We look for the biaxial strain in the (001) plane that brings the density of Al2GaIn3Sb6 (P-4m2) to 5.278 g/cm³ (tolerance 0.010 g/cm³), calculating with PBEsol in VASP. Keep in mind that runs are restricted to -2, -1, 0, +1 and +2 %.

At 0 %, the result is 5.230 g/cm³.
We are too low at the moment. Since stretching a crystal usually lowers its density, -2 % is the sensible next step. It comes out at 5.334 g/cm³.
The last two runs, joined by a straight line, point to about -0.9 %. So the next run is at -1 %, the nearest setting available, and it gives 5.281 g/cm³.
Good enough. The search is finished.